This search concerns AlGa2N3 (Cc): which biaxial strain in the (001) plane gives a minimum direct gap of 2.46 eV, within 0.01 eV? Each run is a vdW-DF-cx calculation in SIESTA 5.4.2. Structural relaxation was done beforehand, with PBE. Only the settings -3, -2, -1 and 0 % are available, so the search is limited to these values.

We start at -2 % and get 2.53 eV. That is too high. One run does not show which way to go, so a second run follows at -3 %. It gives 2.57 eV.

The linear estimate from the last two runs puts the target near -0.3 %. We run at 0 %, the closest setting available, and get 2.39 eV. Following a straight line through the two latest results, the target should lie near -1.2 %. The run at -1 %, the nearest setting, gives 2.46 eV. That result is close enough to the target of 2.46 eV, and we stop after four runs.